# A target electron affinity among films that contain indium

I look for an electron affinity of 4.83 eV, within 0.05 eV, among 16 films that contain indium. The calculations are done with optB88-vdW in SIESTA, one crystal at a time. The crystal structures had been relaxed beforehand with a different method, PBEsol.

For each candidate the band gap is already available from earlier calculations. I list them here.

```
candidate,crystal structure,film,band gap (eV)
GaIn2P3(11-20),P3m1,6.1 Å,0.586
GaIn3N4(010),Cm,3.4 Å,1.356
GaInSbP(11-20),R3m,8.4 Å,0.902
AlGa3In2N6(10-10),P31m,14.8 Å,1.328
Al2InB3N6(11-20),–,"9 Å, In at the surface",0.795
GaIn4P5(100),Imm2,6.1 Å,0.600
InAgO2(11-20),R-3m,9.9 Å,0.507
AlGa2In2P5(010),Imm2,6.0 Å,0.276
InN(110),zinc blende,8.8 Å,0.489
Ga2InAs3(11-20),P3m1,6.2 Å,0.383
VInC2(10-10),P6_3mc,5.9 Å,0.251
InBiS3(010),P2_1/m,3.9 Å,2.090
GaIn2As3(100),I-4m2,4.2 Å,1.236
Ga2InP3(010),Imm2,5.9 Å,0.237
GaInSbAs(11-20),P3m1,8.6 Å,1.079
AlInO3(11-20),R3c,5.2 Å,1.669
```

I rely on a pattern seen earlier for films that contain indium: those with a larger band gap mostly show a smaller electron affinity.

1. The first candidate is InBiS3(010). It gives 3.86 eV.
2. Too low, then. I move to GaInSbAs(11-20), whose band gap is smaller at 1.079 eV, and get 3.88 eV.
3. That is too low, so I turn to a crystal with a smaller band gap: Ga2InP3(010), at 0.237 eV. It gives 5.13 eV.
4. From a linear estimate based on the last two results, the target should lie near a band gap of 0.439 eV. The closest remaining candidate is InN(110) (0.489 eV). It gives 4.84 eV.

That is within the tolerance, so this is the crystal I was looking for.